### Controlling the transverse strain of VNi2 (Immm) by strain along [100] under uniaxial stress

For VNi2 (Immm), we seek the strain along [100] under uniaxial stress at which the transverse strain comes to 0.6 % within 0.1 %, using PET-OMAD-S calculations in UPET. Calculations are available only at -2, -1, +1 and +2 %, so the answer must be chosen from these settings.

Starting at +1 % gives -0.3 %. The value so far is too low. Since a crystal that is stretched in one direction usually shrinks across it, the next run uses -2 %, which gives 0.6 %. This meets the target of 0.6 % within the tolerance, and no further runs are needed.